The aim of this part is to find the biaxial strain in the (10-10) plane at which the mean nearest-neighbour distance of AlNiCu (P3m1) reaches 2.507 Å, to within 0.002 Å, using PBE calculations in SIESTA. Only the settings 0, +1.2, +2.4 and +3.6 % were available for the runs.

Starting at 0 %, the calculation returns 2.495 Å.

Physics gives a clear hint here: stretching a crystal usually moves its atoms apart. With the value too low, the next setting to try was +1.2 %, and it produced 2.508 Å.

This value is sufficiently close to the target, and so no further runs were needed.